We look for a crystal among 13 crystals that contain sodium with a maximum zone-centre phonon frequency without LO shift of 349.93 cm⁻¹, to within 30.00 cm⁻¹. Each run covers one candidate, with PBEsol in SIESTA 5.4.2.

Each candidate's mean atomic mass is known beforehand:

| candidate | structure | mean atomic mass (u) |
|---|---|---|
| NaNbS3 | R3c | 42.4 |
| NaMo3O9 | P6/mmm | 35.0 |
| NaCSN | R3m | 20.3 |
| NaAs | P4/mmm | 49.0 |
| NaGaSe2 | I4/mcm | 62.7 |
| KNaTaNbO6 | Pmmm | 43.2 |
| KNaNbBiO6 | Pmmm | 46.0 |
| BaNa2NCl | P4/mmm | 46.6 |
| NaYS2 | R-3m | 44.0 |
| BaNa2BrN | P4/mmm | 55.4 |
| Na3SbSe4 | I-43m | 63.3 |
| Na2MgSn | P6_3/mmc | 47.2 |
| NaBiBr2F2 | P4mm | 71.6 |

In earlier results for crystals that contain sodium, the maximum zone-centre phonon frequency without LO shift is mostly lower where the mean atomic mass is higher. This is used to pick candidates.

The first calculation, for NaCSN, gives 2023.41 cm⁻¹.

The result is above the target, so the next candidate has a higher mean atomic mass. Na3SbSe4, at 63.3 u, gives 243.28 cm⁻¹.

A straight line through the last two results puts the target at a mean atomic mass of about 60.7 u. Of the remaining candidates, NaGaSe2 comes nearest (62.7 u) and gives 279.19 cm⁻¹.

The result is below the target, so the next candidate has a lower mean atomic mass. BaNa2BrN, at 55.4 u, gives 344.70 cm⁻¹.

The target of 349.93 cm⁻¹ is met, and the search ends with this crystal.